Search over the strain along [0001] under uniaxial stress for a desired volume per atom of Ga3In4As6P (R3m)

For Ga3In4As6P (R3m), the aim is a volume per atom of 26.723 Å³ within 0.010 Å³. The strain along [0001] under uniaxial stress is varied, and each setting is calculated with PET-OMat-S in UPET. We were able to run the calculations at -1.5, -1, -0.5 and 0 %, and at no other settings.

A first calculation at -1 % gives a value of 26.573 Å³.

Because stretching a crystal usually gives it more volume, a result that is too low tells us which side of the range to try next. We therefore choose 0 % and obtain 26.725 Å³.

This is within the tolerance, and the search ends with two runs in total.

An interpolation between the calculated points places the exact value of 26.723 Å³ near -0.013 %.